## Setting the band gap of AlBPN (P3m1) by way of the thickness of a film with (11-20) faces

We look for the thickness of a film with (11-20) faces that brings the band gap of AlBPN (P3m1) to 2.238 eV (tolerance 0.020 eV), calculating with r2SCAN in the unnamed code. Calculations can be done at 6.3, 7.9, 9.5 and 11.1 Å and at no other setting.

We start at 11.1 Å and get 1.850 eV.

We started at the end of the range, and the result came out too low. That leaves settings on one side only. Next is 7.9 Å, which gives 2.075 eV.

The last step helped but fell short, so we go on to 6.3 Å, which gives 2.248 eV.

That matches 2.238 eV within the tolerance, so no more runs are needed.